# A beginner's guide to choosing among crystals that contain platinum by mean nearest-neighbour distance

Using PBE+D3(BJ) in VASP 6.6.1, we calculate the mean nearest-neighbour distance of one candidate at a time, looking among 11 crystals that contain platinum for one that gives 2.5889 Å within 0.0100 Å. Before starting, it helps to list what we already know: the mean atomic mass of every candidate.

| candidate | structure | mean atomic mass (u) |
|---|---|---|
| Zr2Pt3Se10 | P-3m1 | 103.8 |
| Pt3Te4 | R-3m | 156.5 |
| NbPt2Te5Se | P3m1 | 133.3 |
| Pt2TeSeS2 | P3m1 | 110.1 |
| PtW3Se6S2 | P3m1 | 107.0 |
| Pt2SnTe6 | P-3m1 | 141.6 |
| ZrPtAs2Cl2 | P2/m | 84.5 |
| TaPtTe2Se2 | Pm | 131.5 |
| VPtSe3S | Pm | 85.8 |
| VPtSe4 | C2/m | 93.7 |
| PtSnTe4 | P-3m1 | 137.4 |

For crystals that contain platinum, earlier results suggest that a higher mean atomic mass usually goes with a larger mean nearest-neighbour distance. This helps us decide which candidate to try.

The first candidate is ZrPtAs2Cl2, and its mean nearest-neighbour distance comes out as 2.4966 Å. To bring the value up toward the target, we try Zr2Pt3Se10, with a higher mean atomic mass of 103.8 u. The result is 2.5865 Å. This lies within the tolerance, so the search ends with this crystal.